Selection from crystals that contain magnesium by volume per atom

To find which of 12 crystals that contain magnesium reaches a volume per atom of 24.4 Å³ within 0.5 Å³, the volume per atom is calculated for one candidate after another with PBE in VASP 6.6.1. For all candidates, the mean atomic mass is known beforehand:

| candidate | structure | mean atomic mass (u) |
|---|---|---|
| Mg3SO2 | P-3m1 | 22.83 |
| MgGa2P2 | P6_3/mmc | 45.14 |
| MgCdO2 | P3m1 | 42.18 |
| MgAl12Co16 | I-43m | 44.52 |
| Mg3Zn5Se7S | Pm | 61.54 |
| MgSc2N2F2 | F-43m | 25.75 |
| MgTiB2O6 | R-3 | 18.98 |
| Mg4ZrN4 | P-43m | 27.16 |
| MgZr3 | Cu3Au type | 74.49 |
| MgPbF4 | Pmn2_1 | 51.25 |
| MgCdCu2O4 | P3m1 | 40.98 |
| Mg3As2 | Ia-3 | 44.55 |

In earlier results for crystals that contain magnesium, the volume per atom is mostly larger when the mean atomic mass is higher. This is used to choose the next candidate.

Run 1 is Mg4ZrN4. Its volume per atom is 13.4 Å³.

The result falls short of the target. Next is a crystal with a higher mean atomic mass, Mg3Zn5Se7S (61.54 u), which gives 24.3 Å³.

The target value 24.4 Å³ is met by this crystal, and the search stops.